Goal: a density of 4.550 g/cm³ for ScGaN2 (P3m1), within 0.010 g/cm³, by choice of biaxial strain in the (11-20) plane. The runs are done with PBEsol in VASP. The calculations can be set up for the following settings and no others: 0, +1.5, +3 and +4.5 %.

The search begins at 0 %, with a result of 4.633 g/cm³.

So far the result is too high. We know that stretching a crystal usually lowers its density. This points to +3 % as the next setting, which gives 4.472 g/cm³.

Fitting a straight line to the last two results puts the target near +1.5 %. The run at +1.5 %, the nearest setting, gives 4.555 g/cm³.

The value is close enough to the target, so the search ends after three runs.

Below, the runs described above are listed in the order they were made.

```
strain (%)  density (g/cm³)
0                     4.633
3                     4.472
1.5                   4.555
```